Which of 12 crystals that contain iridium has a maximum zone-centre phonon frequency without LO shift of 423.9 cm⁻¹, within 8.0 cm⁻¹? The maximum zone-centre phonon frequency without LO shift is calculated with PET-OMat-S in UPET 0.3.1, one candidate at a time. From earlier calculations, the candidates have the following mean nearest-neighbour distances.

```
candidate,structure,mean nearest-neighbour distance (Å)
TiIr6SiGe5,P-6m2,2.5112
NbAl2Ir,I-4m2,2.7493
TaIrSn,half-Heusler,2.6972
CoNi2IrSi8,P4mm,2.3452
CoNiPdIrSi8,R3m,2.3720
Al6Co3AgIr2,P-3m1,2.5387
TiIrSi2,P2_1/m,2.4426
Ni2IrSi6,Immm,2.3634
LaScIr4,F-43m,2.8308
Al3Rh2Ir,C2/m,2.5949
MnIr5,Cmmm,2.6984
Ir3Ru2Si10,I4/mmm,2.4630
```

Earlier results for crystals that contain iridium show that those with a larger mean nearest-neighbour distance mostly have a lower maximum zone-centre phonon frequency without LO shift. This guides the choice. The first candidate is LaScIr4, with a maximum zone-centre phonon frequency without LO shift of 215.2 cm⁻¹. Too low. Next is TiIrSi2, whose mean nearest-neighbour distance is smaller (2.4426 Å). Result: 419.2 cm⁻¹. The result meets 423.9 cm⁻¹ within the tolerance, and this crystal is the one looked for.